A target effective hole mass among crystals of space group R3m

The search asks which of 12 crystals of space group R3m has an effective hole mass of 0.122 mₑ, within 0.020 mₑ. The effective hole mass is calculated with RPBE in SIESTA, one candidate at a time.

The following table lists the candidates together with their minimum direct gap, which earlier calculations had already provided.

| candidate | minimum direct gap (eV) |
|---|---|
| Mg2Zn3Cd2Se7 | 1.1 |
| BaTiO3 | 3.3 |
| Al6InSb7 | 0.7 |
| ZnHgSeS | 0.4 |
| Al8As5P3 | 1.9 |
| Mg4TeSe3 | 1.7 |
| Al2AsP | 2.0 |
| AlInAs2 | 0.3 |
| Al5As3P2 | 2.0 |
| ScGaO3 | 1.9 |
| Mg5TeSe2S2 | 1.5 |
| Cd6HgTe7 | 0.4 |

In earlier results for crystals of space group R3m, a larger effective hole mass mostly appears together with a larger minimum direct gap, and the search used this relation to decide which candidates to calculate.

1. Calculating Al6InSb7 first yields an effective hole mass of 0.181 mₑ.
2. To bring the value down, the search turns to Cd6HgTe7, which has a smaller minimum direct gap of 0.4 eV. Its result is 0.129 mₑ.

This crystal is therefore the one the search was looking for, found after two runs.